# Finding the biaxial strain in its plane at which MoSe2 (single layer) reaches a target minimum direct gap

Goal: find the biaxial strain in its plane that gives MoSe2 (single layer) a minimum direct gap of 1.360 eV, to within 0.010 eV. Method: PBEsol in VASP. Runs are possible only at 0, +0.75, +1.5 and +2.25 %.

At 0 %, the first run gives 1.584 eV. The first run used the setting at one end of the range, and its value came out too high. Only settings on one side remain, so +0.75 % is next. It gives 1.505 eV. The last two runs define a straight line. It meets the target at roughly +2.13 %. At +2.25 %, the nearest setting, we get 1.358 eV. Close enough. The search stops after three runs.